Question: which of these 11 films that contain bromine reaches an ionisation energy of 5.28 eV, within 0.09 eV? I answer it by calculating candidates one by one with PBEsol in the unnamed code. The table below shows the band gap for every candidate, taken from earlier calculations.

| candidate | crystal structure | film | band gap (eV) |
|---|---|---|---|
| AlAuAsBr(010) | Cc | 18.2 Å | 1.6 |
| Cs2PtI2Br4(110) | – | 8 Å, I at the surface | 0.9 |
| Li3Ag2Br5(001) | – | 14 Å, Ag at the surface | 1.0 |
| Mg2BrCl3(11-20) | P-6m2 | 4.3 Å | 3.7 |
| Rb2SiI5Br(100) | I4mm | 15.8 Å | 0.3 |
| Cs2PtBr6(110) | Fm-3m | 11.3 Å | 1.3 |
| K2SeBr2O5(11-20) | – | 12 Å, Se at the surface | 2.3 |
| Zn6As3BrCl2(10-10) | P31m | 18.5 Å | 0.2 |
| Cd2H2BrClO2(11-20) | P3m1 | 7.4 Å | 2.8 |
| Li3Cu2Br5(001) | – | 14 Å, Cu at the surface | 0.8 |
| Cs2PtH2Br4(110) | – | 8 Å, H at the surface | 2.6 |

Earlier results for films that contain bromine show that those with a larger band gap mostly have a higher ionisation energy. I use this to choose the next candidate.

For Li3Ag2Br5(001), my first candidate, I obtain 4.92 eV.

The result is below the target. Next I try AlAuAsBr(010), whose band gap is larger (1.6 eV), and obtain 5.23 eV.

With this I have found the crystal for the target of 5.28 eV after two runs.